Locating a wanted density among crystals that contain silver

For 11 crystals that contain silver I look for a density of 6.96 g/cm³, allowing 0.30 g/cm³. The density is calculated in VASP 6.6.1 with TPSS, one candidate after another.

Each candidate's mean atomic mass is given below. These values are known before the search starts.

| candidate | structure | mean atomic mass (u) |
|---|---|---|
| InAgSn2 | P-6m2 | 115 |
| AgRe | Cmmm | 147 |
| AlAg | CsCl type | 67 |
| MgAg3 | Cu3Au type | 87 |
| CdAg | CsCl type | 110 |
| AgPb3 | Cu3Au type | 182 |
| AgMo3 | Cu3Au type | 99 |
| Cu3Ag | Cu3Au type | 75 |
| InAgO2 | R-3m | 64 |
| Mg2AlAgSe4 | I-42m | 62 |
| AgPt | NiAs type | 151 |

For crystals that contain silver, earlier results show that a higher density mostly comes with a higher mean atomic mass. This guides my choice among the candidates.

Beginning with AgPt, I get 15.73 g/cm³. Since the result lies above the target, I choose a candidate with a lower mean atomic mass. It is Mg2AlAgSe4 (62 u), and the result is 4.00 g/cm³. A straight line through the last two results puts the target at a mean atomic mass of about 84 u. Of the candidates left, MgAg3 comes nearest with 87 u, and it gives 8.27 g/cm³. From the last two results, a straight line points to a mean atomic mass of about 79 u. I take Cu3Ag, whose mean atomic mass of 75 u is the closest remaining, and get 9.61 g/cm³. This goes against the rule: Cu3Ag lies further from the target than before. So mean atomic mass alone does not settle the matter, and I continue. To bring the value down I take InAgO2, whose mean atomic mass of 64 u is lower. It yields 7.00 g/cm³. This crystal meets the target of 6.96 g/cm³, so the search ends here.